The question here is which biaxial strain in its plane brings the electron affinity of W2MoS6 (single layer) to 4.226 eV, within 0.020 eV. We answer it with PBE calculations in CP2K. Runs are possible at -1, -0.5, 0, +0.5 and +1 %, and at no other settings.

The first run, at 0 %, gives 4.088 eV. That lies below the target. To see which way to go, a second run is made at +1 %, and it gives 4.255 eV. With the target caught between 0 % and +1 %, +0.5 % is the natural next step. It gives 4.172 eV. No setting hits the target. The target of 4.226 eV lies between the results for +0.5 % and +1 %, two neighbouring settings, yet neither comes within the tolerance. The closest is +1 %, at 4.255 eV. A straight line between the two results would reach the target at about +0.83 %.